This section searches 11 crystals of space group P4/mmm that contain selenium for a volume per atom of 24.192 Å³, with a tolerance of 0.500 Å³. Each candidate is calculated in turn with MACE-MPA-0 using MACE 0.3.16. For all candidates, the mean atomic mass is already available, as listed below.

```
candidate   mean atomic mass (u)
CaCu2PbSe4                    86
ZrCdSeO2                      63
Mg4As2Se                      47
Sn4Te3Se                     117
Pb4Te3Se                     161
CuGe3TeSe3                    81
Ag3SeS2                       78
ZnPbSe2                      108
Mg5ZnSe6                      55
Ge4Te3Se                      94
Ge3PbTeSe3                    99
```

Within crystals of space group P4/mmm that contain selenium, earlier results link a higher mean atomic mass to a larger volume per atom in most cases. The candidates are chosen accordingly.

1. The search starts with Sn4Te3Se, whose volume per atom comes out as 31.466 Å³.
2. Because the result is too high, ZrCdSeO2 is calculated next. Its mean atomic mass of 63 u is lower, and it yields 19.130 Å³.
3. A straight line through the previous two results reaches the target at a mean atomic mass of about 85 u. Calculating CaCu2PbSe4, the closest remaining candidate at 86 u, gives 24.016 Å³.

This crystal matches the target 24.192 Å³, so the search stops here after three runs.